Target: a volume per atom of 20.17 Å³, within 0.02 Å³, for Si (diamond). Setting varied: pressure. Method: r2SCAN in the unnamed code. The accessible settings are limited to -2, -1, 0, 0.3, 0.7, 1.5, 1.8, 3, 5, 7.5, 9, 10 and 18 GPa.

The first run, at 10 GPa, gives 18.50 Å³. The value so far is too low. Since pressure lowers the volume per atom, the next run uses 1.5 GPa, which gives 19.87 Å³.

The linear estimate from the last two runs is about -0.36 GPa. The closest setting available is 0 GPa, which gives 20.17 Å³. The value falls within the tolerance, and no further runs are needed.